**Pressure required for a specified mean nearest-neighbour distance in LaLuO3 (P3m1)**

This memo records a search for the pressure at which LaLuO3 (P3m1) has a mean nearest-neighbour distance of 2.2291 Å, within 0.0020 Å, using PBEsol in GPAW. Only the settings 0, 3, 6 and 12 GPa can be run.

At 0 GPa, the first result is 2.2691 Å. Pressure usually brings the atoms closer together. With the value too high, this points to 3 GPa as the next setting. Result: 2.2583 Å.

By a linear estimate, the target lies at about 11.1 GPa. Running at the nearest available setting, 12 GPa, gives 2.2287 Å. The result meets the target of 2.2291 Å within tolerance. The search ends after three runs.